# Setting the lattice parameter a of BP (wurtzite) by share of B replaced by Sn

At what share of B replaced by Sn does the lattice parameter a of BP (wurtzite) reach 3.197 Å, within 0.002 Å? We answer this with SevenNet-l3i5 calculations in SevenNet 0.13.0. Only 0, 2.78, 4.17 and 6.25 % can be used as settings for the runs.

At 4.17 % the result is 3.225 Å. The value is above the target. With only one point the direction is unclear, so a second run at 6.25 % was made, giving 3.240 Å. The last two points, joined by a straight line, meet the target at about 0.3 %. We used 0 %, the nearest setting, which gives 3.197 Å. This is close enough to 3.197 Å, and the search ends after three runs.